# The thickness of a film with (11-20) faces at which CdTe (wurtzite) reaches a set minimum direct gap

The minimum direct gap of CdTe (wurtzite) depends on the thickness of a film with (11-20) faces. The aim is a value of 2.4 eV, within 0.1 eV. The runs use LDA in CP2K. A prior relaxation with PBEsol provided the structures for these calculations. Calculations are available only at 4.6, 6.9, 9.2 and 11.5 Å.

A first calculation at 11.5 Å yields 1.5 eV. A value that is too low came from the first run. That run used a setting at the end of the range. The remaining candidates all lie on one side. 6.9 Å comes next. The result is 1.9 eV. Further in the same direction lies 4.6 Å. The run there gives 2.4 eV. The target of 2.4 eV is reached within the tolerance. The search ends after three runs.